The mean nearest-neighbour distance of crystals of four elements: looking for a target value

Which of 13 crystals of four elements has a mean nearest-neighbour distance of 1.87 Å, within 0.03 Å? To find out, the mean nearest-neighbour distance was calculated for one candidate after another with PBE in Quantum ESPRESSO 7.5.

The table below gives the mean atomic mass of every candidate, which was known beforehand.

| candidate | structure | mean atomic mass (u) |
|---|---|---|
| NaLiPtH4 | I-4m2 | 33 |
| Ba3SrZr4O12 | Pm | 53 |
| ZrTiPb2O6 | Cm | 65 |
| Sc3V3Tl2C2 | P-4m2 | 72 |
| Cs4VInP4 | I222 | 82 |
| Sc3CoBC3 | Cm | 30 |
| LiPd2AsO4 | P4/nmm | 45 |
| Y2BrClO2 | P4mm | 54 |
| Al2GaAsN2 | P3m1 | 38 |
| AlGa3AsP3 | Cm | 50 |
| Hf2CoPt3Si4 | P-4m2 | 111 |
| Ga2InB3N6 | P3m1 | 31 |
| ZnCdCu2F8 | I422 | 38 |

Earlier results for crystals of four elements show that those with a higher mean atomic mass mostly have a larger mean nearest-neighbour distance, and this was used to guide the choice of candidates.

1. First, Sc3V3Tl2C2 was calculated, and the result is 2.31 Å.
2. As this is too high, a crystal with a lower mean atomic mass was needed, and ZnCdCu2F8, at 38 u, gives 1.99 Å.
3. The value is above the target, so the next candidate has a lower mean atomic mass. This is Sc3CoBC3 (30 u), which gives 1.88 Å.

This is within the tolerance, so this crystal is the one that was being looked for.